## Shear modulus of CuPd2Sn (Pmmm) as a function of share of Pd replaced by Ni

The task: find the share of Pd replaced by Ni at which the shear modulus of CuPd2Sn (Pmmm) comes to 47 GPa, within 1 GPa. The runs use MACE-MPA-0 in MACE. For this search, the available settings are 25, 62.5, 87.5 and 100 %. Values in between cannot be calculated.

First try: 62.5 %. This gives 52 GPa.

Too high, then. With one run, the direction is not yet clear. We try 87.5 % next and get 59 GPa.

The change went the wrong way. So the next run is at 25 %. The result is 47 GPa.

That is close enough to 47 GPa. The search stops after three runs.